How the biaxial strain in the (0001) plane controls the strain normal to the plane of MgNiO2 (R-3m)

We seek the biaxial strain in the (0001) plane at which MgNiO2 (R-3m) has a strain normal to the plane of 2.0 %. A deviation of 0.2 % is accepted. The strain normal to the plane is calculated with PBEsol, using VASP 6.6.1. Only the settings -2.4, -1.2, +1.2 and +2.4 % can be computed. Values between them are not available.

A first calculation at +2.4 % yields -1.9 %.

So far the result is too low. It is known that a crystal that is stretched in a plane usually gets thinner across it. The search therefore moves to +1.2 %. The value there is -1.0 %.

A straight line through the two latest results suggests about -2.8 %. Since -2.4 % is the nearest setting, we run there. It gives 2.0 %.

The result is close enough to 2.0 %. The search is complete after three runs.